**Searching among films that contain oxygen for a chosen ionisation energy**

The task is to find, among 10 films that contain oxygen, one whose ionisation energy equals 6.0 eV to within 0.1 eV. Candidates are calculated one after another with WC, using SIESTA 5.4.2.

The following table gives the mean nearest-neighbour distance for every candidate, taken from earlier calculations.

| candidate | crystal structure | film | mean nearest-neighbour distance (Å) |
|---|---|---|---|
| HfTiSeO3(001) | – | 7 Å, Se at the surface | 2.0375 |
| La3B3S2O7(010) | – | 8 Å, S at the surface | 1.6449 |
| BaSrO2(110) | P4/mmm | 5.4 Å | 2.4436 |
| Cd2Ag3BiO6(010) | C2/m | 5.1 Å | 2.0905 |
| YScO3(010) | P2_1/m | 7.5 Å | 2.0656 |
| Mg3ZnSn2O6(100) | – | 13 Å, Sn at the surface | 2.0980 |
| ZnO(10-10) | – | 11 Å, Zn at the surface | 1.9322 |
| Mg5ZnO6(100) | – | 13 Å, Mg at the surface | 2.1065 |
| Ba2SnO4(001) | I4/mmm | 6.7 Å | 2.2939 |
| TiO2(100) | rutile | 9.3 Å | 1.8513 |

Earlier results for films that contain oxygen show that those with a larger mean nearest-neighbour distance mostly have a lower ionisation energy, and this guides the choice among the candidates.

The first candidate is Mg5ZnO6(100), whose ionisation energy comes out as 4.9 eV. The result falls short of the target, and the search turns to a smaller mean nearest-neighbour distance. The choice is TiO2(100), at 1.8513 Å, which yields 7.6 eV. Linear estimation gives a mean nearest-neighbour distance of about 2.0025 Å for the target. Among the candidates left, HfTiSeO3(001) lies nearest at 2.0375 Å, and its result is 6.0 eV. The result identifies this crystal as the one sought, which concludes the search.